Search for a target band gap among crystals that contain oxygen

Target: a band gap of 4.0 eV (tolerance 0.2 eV) among 12 crystals that contain oxygen. I run AM05 in ABINIT on one candidate after another. Before these calculations I had relaxed all crystal structures with HSE06.

Known mean atomic mass of each candidate:

```
candidate,mean atomic mass (u)
BaO (NiAs type),76.7
SiO2 (I-42d),20.0
SrSnO3 (I4/mcm),50.9
Sr2AgAuO4 (C2/m),68.0
W2SO5 (P4mm),60.0
SrBi2O6 (P-31m),66.8
Na2CO3 (P6_3/mmc),17.7
Sr2CuAuO4 (C2/m),62.5
MgHfO3 (R-3),50.2
SnO2 (I-42d),50.2
MgTiO3 (R-3),24.0
Mg2HfTiO6 (R3),37.1
```

For crystals that contain oxygen, earlier results suggest that the band gap is mostly smaller where the mean atomic mass is higher. I pick candidates on that basis.

The first crystal I calculate is BaO, with a band gap of 2.4 eV.

That is below the target. I move to a lower mean atomic mass and take W2SO5 (60.0 u), which gives 0.6 eV.

The result for W2SO5 moved away from the target, against the rule of thumb, so mean atomic mass is not all that counts. I carry on. Since the value is too low, I pick SiO2, whose mean atomic mass is lower at 20.0 u. Result: 6.0 eV.

The linear estimate from the last two results is a mean atomic mass of roughly 34.8 u. The closest remaining candidate is Mg2HfTiO6, at 37.1 u. Result: 3.9 eV.

That is the one. I stop here.